# Finding the thickness of a film with (100) faces that gives BaLi2GeS4 (I-42m) a chosen minimum direct gap

The aim is to find the thickness of a film with (100) faces at which the minimum direct gap of BaLi2GeS4 (I-42m) reaches 2.09 eV, within 0.03 eV. Calculations with PBE in the unnamed code answer this. The search is restricted to 6.7, 10, 13.4 and 16.7 Å, since runs are possible at these settings alone.

At 13.4 Å, the result is 2.17 eV. This value is too high. A single run does not show which way to go, so a second run is made at 10 Å. It gives 2.27 eV. The search must go the other way. The run at 16.7 Å gives 2.09 eV. The result meets the target of 2.09 eV within the tolerance. No further run is needed, and the search ends after three runs.